**Adjustment of biaxial strain in the (100) plane to set the volume per atom of BaBiO3 (C2/m)**

This section finds, by PBE+D3(BJ) calculations in CP2K, the biaxial strain in the (100) plane at which the volume per atom of BaBiO3 (C2/m) comes within 0.05 Å³ of 17.53 Å³. Calculations are available only at 0, +1, +2 and +3 %.

Starting at 0 %, the value obtained is 17.18 Å³.

It is known that stretching a crystal usually gives it more volume. As the value so far is too low, the search continued with +2 %. The result was 17.66 Å³.

By a linear estimate from the two latest runs, the target lies at about +1.5 %. The run is made at +1 %, the nearest possible setting, and gives 17.42 Å³.

The target 17.53 Å³ lies between the results for +1 % and +2 %, which are adjacent settings. Neither is within the tolerance. Of the two, +1 % is closer (17.42 Å³). A straight line between them gives about +1.5 % for the target.